The question here is which of 8 crystals of three elements has a formation energy of −0.39 eV/atom, within 0.08 eV/atom. The formation energy is calculated with PBE in Quantum ESPRESSO, one candidate at a time.

Each candidate's mean atomic mass is known in advance and appears in the table below.

```
candidate  structure  mean atomic mass (u)
CaCO3           R-3c                  20.0
LiPd2Ge      Heusler                  73.1
SrSO3         P2_1/m                  33.5
ZrTiO4        P2_1/m                  33.8
CdSnP2           R3m                  73.3
Zn4SnSe5        R-3m                  77.5
ZnHgS2          P3m1                  82.5
TiAgS2           R3m                  55.0
```

Among crystals of three elements, a higher mean atomic mass has mostly gone with a higher formation energy in earlier results. We use this to pick the next candidate. First we calculate LiPd2Ge, which gives −0.59 eV/atom. The value lies below the target. The next candidate, Zn4SnSe5, has a higher mean atomic mass of 77.5 u and yields −0.41 eV/atom. This crystal meets the target of −0.39 eV/atom, and the search stops after two runs.